### Which of the crystals that contain lead has the wanted volume per atom?

We search 12 crystals that contain lead for a crystal whose volume per atom is 11.89 Å³ to within 0.50 Å³. Each candidate is calculated separately with PBE+U, using VASP. For all candidates, the mean atomic mass is known in advance:

```
candidate,structure,mean atomic mass (u)
V3AlPb4O13,R3m,58
Eu2Rh3Pb5,Cmc2_1,165
Cr3PbO7,P2_1/m,43
V2NiPb2O8,P2_1/m,54
Mn2PbO4,Ama2,54
Eu12Co6Pb,Im-3,125
CoIrPb3O6,R-3c,88
Gd2Pd3Pb2,Pbam,150
V3CdPbO9,Cc,44
Cr2Pb3O6,R-3c,75
Ni4Pb2O9F2,C2/m,49
Nb2NiPb3O9,Cm,67
```

We can use a trend from earlier results for crystals that contain lead: those with a higher mean atomic mass mostly show a larger volume per atom.

Gd2Pd3Pb2 is the first candidate. Its result is 22.89 Å³.

The result lies above the target, so we pick Nb2NiPb3O9, whose mean atomic mass of 67 u is lower. Its result is 14.02 Å³.

From a straight line through the two most recent results, the target corresponds to a mean atomic mass of about 47 u. The closest remaining crystal is Ni4Pb2O9F2 (49 u), with a result of 11.83 Å³.

This crystal therefore meets the target of 11.89 Å³, and the search is complete.